### Searching crystals of three elements for a target band gap

Among 10 crystals of three elements, we look for one whose band gap equals 2.05 eV to within 0.20 eV. The band gap is calculated with HSE06@PBE in GPAW 26.7.0, one candidate after another. The starting point for these calculations was a set of structures already relaxed with PBEsol. We already know the mean atomic mass of all the candidates, and it is given in the following table.

| candidate | mean atomic mass (u) |
|---|---|
| Al7BN8 (P3m1) | 19.5 |
| Ga3AlN4 (Pmm2) | 36.5 |
| Y3CF5 (P-62m) | 41.5 |
| Os4Si3Ge (R3) | 114.7 |
| KMgF3 (cubic perovskite) | 24.1 |
| CaMgO4 (P2_1/c) | 21.4 |
| Mg3TeS2 (P31m) | 44.1 |
| Al3As2P (Cc) | 43.6 |
| Al2InAs3 (Imm2) | 65.6 |
| LiZnAs (half-Heusler) | 49.1 |

Earlier results for crystals of three elements show that those with a higher mean atomic mass mostly have a smaller band gap, and this guides our choice among the candidates.

The search opens with LiZnAs, whose calculated band gap is 1.55 eV. To raise the result, a candidate with a lower mean atomic mass is selected: Al3As2P (43.6 u), giving 2.13 eV. With this result inside the tolerance, we have found the crystal we were looking for.